## Finding the share of Zn replaced by Mg that gives Zn6Al3GaO12 (Cm) its target Young's modulus

This part of the work searches over share of Zn replaced by Mg for Zn6Al3GaO12 (Cm) until its Young's modulus matches 138.61 GPa to within 0.80 GPa, using MACE-MPA-0 calculations in MACE. The available settings are 16.7, 50, 83.3 and 100 %, and nothing in between can be run.

The first run, at 83.3 %, gives 128.27 GPa. Too low so far. To see which way the value moves, we ran a second point at 50 % and got 137.00 GPa. That step went the right way but not far enough, so we moved on to 16.7 %. It gives 140.85 GPa. We have run out of settings to try. 16.7 % and 50 % sit next to each other and their results straddle 138.61 GPa, but neither is close enough. The better of the two is 50 %, giving 137.00 GPa. A linear estimate places the target near 36 %.

The runs above are summed up in the table that follows, in the order we ran them.

| share replaced (%) | Young's modulus (GPa) |
|---|---|
| 83.3 | 128.27 |
| 50 | 137.00 |
| 16.7 | 140.85 |